Which of 11 crystals of space group P6_3/mmc has a bulk modulus of 365.10 GPa, to within 7.00 GPa? The bulk modulus is calculated for one candidate after another with PET-OMat-S in UPET.

From earlier calculations, mean nearest-neighbour distance is already known for each candidate:

```
candidate	mean nearest-neighbour distance (Å)
FeMoSn	2.6311
PrCdAu	3.0114
TiAlAg	2.6884
LaZn3SiPb	2.9122
Zr2TaC	2.4971
ScTaC2	2.2566
Zr3CN2	2.3033
Zr2VC	2.4570
Ti4CrN3	2.1815
Zr2NbC	2.5010
WN	2.1847
```

Guiding the choice is a rule from earlier results for crystals of space group P6_3/mmc: as mean nearest-neighbour distance rises, bulk modulus mostly falls.

Starting with LaZn3SiPb, the calculation gives 58.22 GPa.

Too low. Next is WN, whose mean nearest-neighbour distance of 2.1847 Å is smaller, with a result of 366.29 GPa.

With 366.29 GPa, WN meets the target after two runs.